# Setting the biaxial strain in the (0001) plane to obtain a given density for Nb2TeSe2S (P3m1)

The aim is to find the biaxial strain in the (0001) plane that brings the density of Nb2TeSe2S (P3m1) to 6.493 g/cm³ within 0.007 g/cm³. We calculate this with PBE+D3(BJ) in VASP 6.6.1. We compute this quantity only at -0.5, 0, +0.5 and +1 %.

Starting at 0 %, we obtain a value of 6.439 g/cm³. With the current value too low, we turn to -0.5 %, because stretching a crystal usually lowers its density. This run yields 6.489 g/cm³. The result meets the tolerance, and no further runs are needed.